Finding the share of Sn replaced by Ge that gives Sn5Se3S7 (single layer) a target band gap

Goal: the share of Sn replaced by Ge at which Sn5Se3S7 (single layer) has a band gap of 0.68 eV, within 0.10 eV. Calculations with PBEsol in GPAW. Settings other than 0, 40, 60 and 80 % cannot be run.

The first setting, 60 %, gives 0.41 eV.
Too low. A second run at 0 % shows which way to go. It gives 0.98 eV.
The last two points, joined by a straight line, give about 32 %. Closest available is 40 %, giving 0.50 eV.
0 % and 40 % are neighbouring settings, and the target of 0.68 eV falls between their results, yet neither result is within tolerance. The search ends without a match. The closest result is 0.50 eV, for 40 %. Linear interpolation puts the target at about 25 %.